We run Quantum ESPRESSO with PBEsol at several values of the biaxial strain in the (001) plane until the density of AlIr (CsCl type) lies within 0.01 g/cm³ of 13.74 g/cm³. The setup permits runs at -1.5, -1, -0.5 and 0 %. No intermediate or further settings enter the calculation.

Starting at 0 %, we find 13.62 g/cm³. The current value is too low. Since stretching a crystal usually lowers its density, the search moves to -0.5 %, which gives 13.68 g/cm³. A linear estimate from the last two runs places the target near -1.00 %. We run at -1 %, the closest setting available, and obtain 13.70 g/cm³. The value moves toward the target but falls short, so we go further, to -1.5 %, and obtain 13.74 g/cm³. The value falls within the tolerance. We stop the search.